At which strain along [001] under uniaxial stress does ScNbO4 (Pmn2_1) reach a volume per atom of 11.198 Å³, within 0.010 Å³? Runs with PBEsol in Quantum ESPRESSO answer this. The available settings are -3, -2, -1 and 0 %, and no others can be run.

Run 1: -3 %, result 11.162 Å³. As stretching a crystal usually gives it more volume, a value that is too low calls for a step toward -2 %. That run gives 11.219 Å³. -3 % and -2 % are adjacent settings whose results enclose 11.198 Å³. Neither is within tolerance, so the search stops without a match. -2 % is nearer, at 11.219 Å³. By linear interpolation the target would be reached at about -2.4 %.